**Log: ionisation energy of BAs (zinc blende) as a function of thickness of a film with (110) faces**

I am searching for the thickness of a film with (110) faces that brings the ionisation energy of BAs (zinc blende) to 5.478 eV, within 0.010 eV. Each run is an r2SCAN calculation in VASP. Runs are possible at 6.8, 11.8, 16.9 and 22 Å and at no other setting.

First setting tried: 22 Å. Result: 5.250 eV. My starting point was already at the end of the range, and the result there was too low. That leaves only one direction to go, so the next run was 16.9 Å, which gave 5.269 eV. The last step went the right way but not far enough, so I went further, to 11.8 Å. It gives 5.319 eV. Right direction, not far enough. Next is 6.8 Å, further on, which gives 5.485 eV. Good enough: the result is within tolerance, and I made four runs in total.